In this section, 8 crystals that contain silicon were searched for one with an effective electron mass of 0.25 mₑ to within 0.02 mₑ. The runs were made one after another with PBEsol in VASP.

Earlier calculations had already given the band gap for every candidate. These values are collected below.

| candidate | structure | band gap (eV) |
|---|---|---|
| Li2BeSiO4 | C222_1 | 5.653 |
| TiSiSn2O8 | P3m1 | 3.022 |
| SiGe3O8 | P2/m | 2.205 |
| Zr2HfSiO8 | R-3m | 2.342 |
| ZrHfSi2Se8 | I-4m2 | 0.676 |
| Zr3SiO8 | Pmm2 | 2.676 |
| HfZn4SiO8 | I-4 | 2.394 |
| CaMgSi2O6 | C2/c | 5.041 |

Previous results had indicated that, among crystals that contain silicon, a larger band gap usually meant a larger effective electron mass, and candidates were chosen with this in view. The first crystal calculated was Zr2HfSiO8. Its effective electron mass came out at 1.28 mₑ. Too high a value led to ZrHfSi2Se8, whose band gap of 0.676 eV was smaller. The calculation gave 0.21 mₑ. This was too low, so a crystal with a larger band gap was taken next: SiGe3O8, whose band gap was 2.205 eV. It gave 0.29 mₑ. At this stage the search was ended, having found no crystal that met the requirement. The guiding rule, applied to the results so far, called for a band gap between 0.676 eV and 2.205 eV. The untried candidates were examined and none lay within those bounds. SiGe3O8 had given the nearest result, with 0.29 mₑ.